Matching a wanted formation energy within crystals of space group Cm

Which of 12 crystals of space group Cm has a formation energy of -3.3837 eV/atom, within 0.1000 eV/atom? The formation energy is calculated with PBEsol in CP2K 2026.2, one candidate at a time.

Earlier calculations give the mean nearest-neighbour distance of each candidate. The table lists these values.

| candidate | mean nearest-neighbour distance (Å) |
|---|---|
| Ba2CuAgO3 | 2.068 |
| Au3SiSn3 | 2.680 |
| Al2Ga3InP6 | 2.378 |
| NbWAsP3 | 2.451 |
| Sb4Te3S3 | 2.721 |
| Bi3SbTe5Se | 3.037 |
| Zr2HfTi4TaSi8 | 2.514 |
| LaLu3Y2O9 | 2.217 |
| Si3Ge5 | 2.417 |
| Sc3AlO6 | 1.967 |
| AlIn4As4N | 2.419 |
| SiGe | 2.394 |

The choice follows a trend seen in earlier results for crystals of space group Cm. Those with a larger mean nearest-neighbour distance mostly have a higher formation energy.

The first candidate is Zr2HfTi4TaSi8. Its formation energy comes out at -0.8411 eV/atom.

The result is too high. We turn to a smaller mean nearest-neighbour distance and choose Sc3AlO6 (1.967 Å). It yields -3.4007 eV/atom.

This is the crystal that was looked for. The search took two runs.